# Identification of a crystal with a specified formation energy among crystals that contain lanthanum

Among 9 crystals that contain lanthanum, a crystal with a formation energy of -1.881 eV/atom (tolerance 0.100 eV/atom) was sought. Each candidate was calculated in turn with LDA in the unnamed code. The mean nearest-neighbour distance of each candidate was already known from earlier calculations and is listed below.

```
candidate   structure  mean nearest-neighbour distance (Å)
LaNbSi2O8       I-4m2                               1.7297
LaScTa2O8          C2                               1.9573
LaYNb2O8           C2                               1.9554
La2GaNi8Cu      P-6m2                               2.4662
LaFeAsS        P4/nmm                               2.5619
La2MnFeO6       Fm-3m                               2.0409
La2AlRuO6       Fm-3m                               2.0239
LaAl2BiO6      P4/mmm                               2.0163
LaBiTe2O       P4/nmm                               2.7043
```

Previous results for crystals that contain lanthanum had shown that a larger mean nearest-neighbour distance was mostly accompanied by a higher formation energy, and the next pick was based on this. LaYNb2O8 was calculated first. Its formation energy came out at -3.495 eV/atom. Since the value fell short of the target, La2GaNi8Cu was chosen for its larger mean nearest-neighbour distance of 2.4662 Å. The result was -0.343 eV/atom. Too high. The next candidate, LaAl2BiO6, had a smaller mean nearest-neighbour distance (2.0163 Å) and gave -3.052 eV/atom. Too low. The next candidate, La2MnFeO6, had a larger mean nearest-neighbour distance (2.0409 Å) and gave -2.838 eV/atom. Result: no crystal found. The rule used for the search, together with the results obtained, indicated a mean nearest-neighbour distance between 2.0409 Å and 2.4662 Å. None of the candidates not yet tried lay within those limits. The closest was La2MnFeO6, at -2.838 eV/atom. In total, four runs were made.